# Finding the biaxial strain in the (001) plane at which BAs (zinc blende) reaches a target density

Here the biaxial strain in the (001) plane is varied until the density of BAs (zinc blende) comes to 5.327 g/cm³, allowing 0.020 g/cm³ either way. Each run is an r2SCAN calculation in GPAW. Runs can be set up at -3, -1.5, 0, +1.5 and +3 %, but not at any setting other than these.

A first run at 0 % comes out at 5.198 g/cm³. So far the result is too low, and because stretching a crystal usually lowers its density, the search moves to −3 %. That run gives 5.447 g/cm³.

The linear estimate from the last two runs is about −1.6 %. The nearest setting I can use is −1.5 %, and it gives 5.320 g/cm³. That falls within the tolerance around the target, which ends the search.